A search among crystals that contain niobium for a given volume per atom

Among 12 crystals that contain niobium, one with a volume per atom of 18.72 Å³, within 0.20 Å³, is sought. Candidates are calculated one at a time with r2SCAN+D3(BJ) in VASP. Already known for each candidate is the mean atomic mass, listed as follows.

| candidate | mean atomic mass (u) |
|---|---|
| NbWTe4 (Cm) | 131.19 |
| TaNb3Se8 (Imm2) | 90.95 |
| NbMo3S8 (Imm2) | 53.10 |
| NbMo3S8 (P-6m2) | 53.10 |
| NbWSe2S2 (Pm) | 83.13 |
| NbWTe2S2 (Cm) | 99.34 |
| NbMoS4 (P-3m1) | 52.85 |
| NbMoSe2S2 (P-6m2) | 68.49 |
| Ta3NbS8 (R3m) | 74.35 |
| TaNbW2Se8 (Pmm2) | 106.11 |
| TaNbSeS3 (P3m1) | 74.83 |
| NbWS4 (Pmma) | 67.50 |

For crystals that contain niobium, earlier results show that a higher mean atomic mass mostly goes with a larger volume per atom, and this guides the choice.

The calculation for TaNbW2Se8, taken first, yields 21.31 Å³. Too high. Moving to a lower mean atomic mass, the next candidate is TaNbSeS3 (74.83 u), which gives 20.16 Å³. Since the result is too high, NbMo3S8 (Imm2) is taken next, with its lower mean atomic mass of 53.10 u. It gives 18.15 Å³. Since the result is too low, NbWS4 is taken next, with its higher mean atomic mass of 67.50 u. It gives 18.68 Å³. This is the crystal in question, and no further candidates need be examined.